The task is to find the biaxial strain in the (10-10) plane at which the volume per atom of NbN (WC type) reaches 10.90 Å³, within 0.04 Å³. We answer this with PET-OMat-S calculations in UPET 0.3.1. The available settings are -2.4, -1.2, 0, +1.2 and +2.4 %. Nothing in between can be computed.

Starting at 0 %, we obtain 11.11 Å³. The result so far is too high. Since stretching a crystal usually gives it more volume, the next run uses -1.2 %, which gives 10.93 Å³. This value is close enough to the target, and we stop after two runs.